Which of these 15 crystals of space group C2 has an effective electron mass of 2.10 mₑ, give or take 0.07 mₑ? We work through them one by one with PBE runs in the unnamed code. Each candidate's band gap is known from previous calculations and listed below.

```
candidate   band gap (eV)
Si3Se2O4              2.5
CdSi2SnO7             2.6
YSc3AlGaN6            1.0
LuTaO4                3.0
B3BiO6                4.0
YScSi2O7              4.6
Na3LiAl4O8            3.8
Ga3In2P5              1.0
NaLi3Al4O8            4.3
ScAlSi2O7             4.6
Ge3Se2O4              1.0
Ge4Se7S               1.7
Sn3Se2O4              0.7
Si4Se7S               2.4
ZnHg2S3               1.6
```

In earlier results for crystals of space group C2, those with a larger band gap mostly showed a larger effective electron mass. So we lean on the band gap when choosing.

Run 1 is Sn3Se2O4, and the effective electron mass comes out as 0.28 mₑ. That falls short. Trying a larger band gap with NaLi3Al4O8 (4.3 eV) gives 0.46 mₑ. Too low, so we chose YScSi2O7, with a larger band gap of 4.6 eV. It gives 2.06 mₑ. This one fits 2.10 mₑ within the tolerance, so the search ends here after three runs.